Searching for a wanted band gap across crystals of space group I-4

Our goal is a crystal with a band gap of 5.9 eV, within 0.2 eV, chosen from 10 crystals of space group I-4. The calculations use HSE03 in the unnamed plane-wave code, and we run them for one candidate at a time. The atomic positions and cell shapes come from an earlier relaxation with PBE. For each candidate, the mean atomic mass is already available. The table below lists it.

```
candidate  mean atomic mass (u)
SnSiO4                       35
GaInCdSe4                    88
BAsO4                        25
CrAsO4                       32
AlCuSiSe4                    62
ScAsO4                       31
Ga2CdSe4                     81
Zn4SiGeO8                    35
In2CdSe4                     94
AlAsO4                       28
```

Earlier calculations on crystals of space group I-4 show a trend that guides our choice: crystals of this kind with a higher mean atomic mass mostly have a smaller band gap.

The first candidate is GaInCdSe4. Its band gap comes out as 1.8 eV.

Too low, so next comes SnSiO4 with a lower mean atomic mass of 35 u, giving 4.7 eV.

Since the value is too low, a crystal with a lower mean atomic mass is chosen next. This is AlAsO4, with 28 u, and it gives 6.0 eV.

That is within the tolerance, which means we have found the crystal we wanted.